## Tuning the mean nearest-neighbour distance of HgCdSe2 (P3m1) through the pressure

To find the pressure at which HgCdSe2 (P3m1) attains a mean nearest-neighbour distance of 2.676 Å, within 0.003 Å, we performed a series of PBE calculations with VASP. Since runs are possible only at 0, 1, 2, 3 and 4 GPa, the answer is restricted to these values.

At 0 GPa, the initial run gives 2.698 Å. It is known that pressure usually brings the atoms closer together. As the current result was too high, this pointed to 1 GPa as the next setting, and the run there gave 2.678 Å. The calculation at 1 GPa gives 2.678 Å, which satisfies the target of 2.676 Å. In total, two runs were needed.